The search is among 13 crystals of space group P4/mmm. The target is a linear thermal expansion coefficient at 300 K of 40.9 ×10⁻⁶/K, within 1.0 ×10⁻⁶/K. Calculations are made singly, with PET-OMAD-S in UPET.

The bulk modulus of each candidate is known from earlier calculations. The values are listed below.

```
candidate  bulk modulus (GPa)
RbKF2                    28.9
PtIr                    297.8
Ti2RuMo                 184.6
Rb2IBr                   12.3
RhIr                    334.3
Ti2CN                   259.2
InPt5P                  218.8
HfTaCN                  272.2
Sr2TeSe                  35.8
RbKBr2                   14.3
Ba2TeSe                  34.0
Y2BiAs                   64.2
BaSrCl4                  35.5
```

Among crystals of space group P4/mmm, a higher bulk modulus has mostly been found together with a smaller linear thermal expansion coefficient at 300 K. The choice of candidates is guided by this. First, Ba2TeSe is calculated. The result is 17.3 ×10⁻⁶/K. The result is too low. A lower bulk modulus is therefore sought. Rb2IBr is chosen (12.3 GPa), and it gives 40.2 ×10⁻⁶/K. This is the crystal that was looked for, and the search ends.